For Ca3SbN (Pm-3m), the biaxial strain in the (111) plane required for a mean nearest-neighbour distance of 2.608 Å within 0.003 Å is located by successive PBE+D4 runs in CP2K. Calculations are available only at the following settings: -3, -2, -1 and 0 %.

Starting at 0 %, the calculation returns 2.624 Å. The current value is too high. Since stretching a crystal usually moves its atoms apart, the next run uses −2 % and gives 2.590 Å. A linear fit to the two most recent results places the target near −0.9 %. At −1 %, the nearest setting available, the result is 2.607 Å. This agrees with the target within the tolerance. The search ends after three runs.